At which pressure does the volume per atom of MgO (rock salt) reach 7.58 Å³, within 0.09 Å³? We answered this with calculations using r2SCAN in the unnamed plane-wave code. Calculations are available only at -2, -1, 0, 15, 30 and 50 GPa, so the answer is limited to these settings.

At -1 GPa, the starting point, the result is 9.35 Å³.

It is known that pressure lowers the volume per atom. As the value so far is too high, the search turned to 15 GPa, where the result was 8.60 Å³.

By a linear estimate from the last two results the target lies near 36.8 GPa, so the next run was at 30 GPa, the closest available, giving 8.11 Å³.

From a straight line through the two latest points, the target should lie at about 46.2 GPa. The closest setting, 50 GPa, gives 7.61 Å³.

That is close enough to the target, 7.58 Å³, and the search stops here after four runs.